The aim is to find the strain along [010] under uniaxial stress that brings the density of MnCoF4 (Cmm2) to 3.93 g/cm³, within 0.01 g/cm³. We answer this with MACE-MPA-0 in MACE 0.3.16. The available settings are limited to -1.6, -0.8, 0, +0.8 and +1.6 %.

At 0 %, the first calculation yields 3.95 g/cm³.

The current value is too high. Since stretching a crystal usually lowers its density, the next run uses +0.8 % and gives 3.93 g/cm³.

This satisfies the tolerance, and the search concludes.